Among 13 crystals of three elements, we search for one whose density equals 12.36 g/cm³ to within 0.30 g/cm³. Each candidate is calculated in turn with PW91 in SIESTA.

The table below lists the mean atomic mass of each candidate, which is already known.

```
candidate     structure  mean atomic mass (u)
Na3CuCl4          P-43m                 34.29
MgZn3O4              Cm                 35.56
TiSiO4            F-43m                 23.32
MnNiSb     half-Heusler                 78.46
AgTcO4           I4_1/a                 44.81
V2SiGe             Pmmm                 50.65
TiTaN2              P-6                 64.21
LuCdGe           P6_3mc                120.00
InAlN2             P3m1                 42.45
TiTaN2             Imm2                 64.21
AuSbO2             R-3m                 87.68
PtIrSi2          P2_1/m                110.87
TiSi2O6            C222                 22.23
```

Earlier results for crystals of three elements show that those with a higher mean atomic mass mostly have a higher density. This trend guides the choice among the candidates.

We begin with InAlN2, for which the calculation gives 5.25 g/cm³.

This is too low, so a crystal with a higher mean atomic mass is chosen next: PtIrSi2, with a mean atomic mass of 110.87 u. It gives 12.19 g/cm³.

The search thus ends with this crystal, which matches the target of 12.36 g/cm³ within the tolerance. In total it took two runs.